Calculations with WC in GPAW are made one candidate at a time to find which of 12 crystals that contain beryllium has a mean nearest-neighbour distance of 2.6537 Å, within 0.0200 Å.

The mean atomic mass of each candidate is already known and is listed below.

| candidate | structure | mean atomic mass (u) |
|---|---|---|
| BeCdSeS | P3m1 | 58.11 |
| BeTe | NiAs type | 68.31 |
| ZrBeSi | P6_3/mmc | 42.77 |
| ZnBeS2 | P3m1 | 34.63 |
| Be3CdSe3S | R3m | 51.05 |
| BaBeTe2 | R-3m | 100.39 |
| Be2C | antifluorite | 10.01 |
| Be3CdS4 | P3m1 | 33.46 |
| LiBe2Ge2 | P4/nmm | 34.04 |
| ZnBeSe2 | R3m | 58.08 |
| NaBe2Ge2 | P4/nmm | 37.25 |
| BeHgS2 | P6_3mc | 68.43 |

The choice of candidates follows a trend seen in earlier results for crystals that contain beryllium, where a higher mean atomic mass mostly goes with a larger mean nearest-neighbour distance. The search starts with ZrBeSi, which gives 2.3633 Å. The result is too low. The next candidate, BeTe, has a higher mean atomic mass (68.31 u) and gives 2.6613 Å. This lies inside the tolerance, which identifies this crystal as the one sought.